**Search among crystals of three elements for a chosen density**

The aim is to find, among 11 crystals of three elements, a crystal whose density is 7.2 g/cm³ to within 0.2 g/cm³. The density was computed with PET-OMat-S in UPET, one candidate at a time. For all candidates, the mean atomic mass is already known. The values are given in the following table.

| candidate | structure | mean atomic mass (u) |
|---|---|---|
| FeMoGe2 | P2_1 | 74 |
| Mn2TeSe | P-6m2 | 79 |
| ScVC2 | R-3m | 30 |
| KCoF3 | P4/mmm | 31 |
| TiNbGe4 | F222 | 72 |
| NiCuSn8 | C222 | 107 |
| TaNbB2 | P4/mmm | 74 |
| EuSiN2 | P3m1 | 52 |
| Ti2TaGe3 | P2/c | 82 |
| Ba2BeN2 | I4/mmm | 62 |
| SrMnPb2 | I4/mmm | 139 |

Among crystals of three elements, a higher mean atomic mass mostly goes with a higher density, according to earlier results. This guides which candidate to try next.

For the first candidate, Mn2TeSe, the calculation yields a density of 6.2 g/cm³. The value lies below the target. A crystal with a higher mean atomic mass is therefore next: NiCuSn8, whose mean atomic mass is 107 u. It gives 7.4 g/cm³. This crystal satisfies the target of 7.2 g/cm³, which ends the search.